Using PBE calculations in VASP 6.6.1, one crystal at a time, we look among 11 crystals that contain germanium for a density of 3.19 g/cm³, within 0.20 g/cm³. We begin with the mean atomic mass, already known for each candidate and collected in the table.

```
candidate    structure  mean atomic mass (u)
Si3GeSnC3         Pmm2                  39.0
GeSn5N8             Pm                  55.6
HfTiGe2         Pmn2_1                  92.9
RbKAl2Ge2O8         P3                  32.3
Pd4SiGe3            Pm                  84.0
AlNi12SiGe2     I4/mmm                  56.5
TiNi3Si3Ge          Pm                  47.6
Pt2SiGe         Pmc2_1                 122.7
Ge3Sn4C3          Imm2                  72.9
Si3Ge           P2_1/m                  39.2
Ge2C              P3m1                  52.4
```

For crystals that contain germanium, earlier results indicate that mean atomic mass and density mostly rise together: those with a higher mean atomic mass tend to have a higher density. We let this steer the search.

1. We start with AlNi12SiGe2, for which the calculation gives 8.34 g/cm³.
2. We are above the target and therefore move to a lower mean atomic mass. For RbKAl2Ge2O8, at 32.3 u, we find 3.28 g/cm³.

With this result the search ends, since the crystal matches the target of 3.19 g/cm³.